**Finding a crystal with a chosen maximum zone-centre phonon frequency without LO shift among crystals of four elements**

The task is to find, among 13 crystals of four elements, a crystal whose maximum zone-centre phonon frequency without LO shift is 326.14 cm⁻¹ within 20.00 cm⁻¹. The calculations use MACE-MPA-0+D3(BJ) in MACE. They are done one candidate at a time.

For each candidate, the mean atomic mass is already known:

```
candidate	structure	mean atomic mass (u)
KGaSnO4	P6_3	41.65
Pb4BiSb3O14	R-3m	73.96
CaTaNbO6	F-43m	45.55
Hf2TiSe3S3	P3m1	81.99
Zn3Cd2HgSe6	P3m1	91.28
Mo3Te2Se3S	Cm	90.22
Zr2SiPbO8	I-4	45.48
Mo2TeSeS2	P3m1	77.10
AlInCu2O4	P-3m1	41.61
CaMg2BiP	P3m1	65.73
BaCaSb4O12	P-31m	47.58
Ga2In2Sb3As	R3m	101.16
Ga2InCuO4	P-6m2	47.73
```

Earlier results on crystals of four elements help here. Where the mean atomic mass is higher, the maximum zone-centre phonon frequency without LO shift is mostly lower. The next candidate is chosen on this basis.

1. We calculate Zn3Cd2HgSe6 first. Its maximum zone-centre phonon frequency without LO shift is 224.49 cm⁻¹.
2. Below the target, so we move to a lower mean atomic mass. Hf2TiSe3S3 (81.99 u) yields 327.12 cm⁻¹.

The target was 326.14 cm⁻¹. This crystal meets it, so the search stops here.